The aim is to find which of 12 crystals of four elements has a band gap of 3.60 eV within 0.10 eV. Calculations with HSE06@PBE in GPAW 26.7.0 treat the candidates one after the other. We relax all crystal structures with PBE before these calculations.

The table below lists the mean atomic mass, which we know in advance for all candidates.

| candidate | structure | mean atomic mass (u) |
|---|---|---|
| KNaPdH4 | I-4m2 | 25 |
| Mg3Zn2Be3S8 | C2/m | 30 |
| Al2GaSb2As | Pm | 74 |
| ZrSi2GeO8 | I-4 | 29 |
| BaSrHf2O6 | Fm-3m | 68 |
| Sb4PClO4 | C2/m | 62 |
| Al5GaIn2N8 | P3m1 | 34 |
| Al4BiSb2As | I-42m | 79 |
| Cs2Sn2Br3Cl3 | P4mm | 85 |
| K2NaGaP2 | Ibam | 39 |
| Al2GaIn3N6 | P3m1 | 46 |
| MgCdTeS | Cm | 74 |

The choice of candidates follows a trend seen in earlier results for crystals of four elements. In these, a higher mean atomic mass usually comes with a smaller band gap.

The search begins with Cs2Sn2Br3Cl3, which yields 1.11 eV.

A lower mean atomic mass should raise the result, so we calculate Al2GaIn3N6, with 46 u, and find 1.32 eV.

The value falls short of the target. We therefore choose KNaPdH4, whose mean atomic mass is lower at 25 u, and obtain 3.54 eV.

With this result inside the tolerance, the search identifies this crystal and concludes after three runs.